Which of 11 crystals of space group Cm that contain boron has a formation energy of -0.8669 eV/atom, within 0.0300 eV/atom? I calculated the formation energy with r2SCAN in VASP 6.6.1, one candidate at a time.

Earlier calculations give the mean nearest-neighbour distance of all candidates, as listed below.

| candidate | mean nearest-neighbour distance (Å) |
|---|---|
| Al3InBP5 | 2.235 |
| Al2InBP4 | 2.208 |
| Al2GaBSb4 | 2.485 |
| In4BP5 | 2.330 |
| Al4BP5 | 2.219 |
| Ga4B2As3N3 | 1.933 |
| InB5N6 | 1.538 |
| TaV3B4 | 2.035 |
| Ga2B3N5 | 1.639 |
| AlIn2BAs4 | 2.327 |
| B4AsN3 | 1.636 |

I relied on a trend seen in earlier results for crystals of space group Cm that contain boron: where the mean nearest-neighbour distance is larger, the formation energy is mostly higher as well.

For the first candidate, Al2GaBSb4, the formation energy is -0.0005 eV/atom.

Too high, so I looked for a smaller mean nearest-neighbour distance and took B4AsN3 (1.636 Å). The result is -0.4103 eV/atom.

Since the result is too high, the next candidate has a smaller mean nearest-neighbour distance. I chose InB5N6 (1.538 Å), which gives -0.8377 eV/atom.

This crystal is the one I was looking for.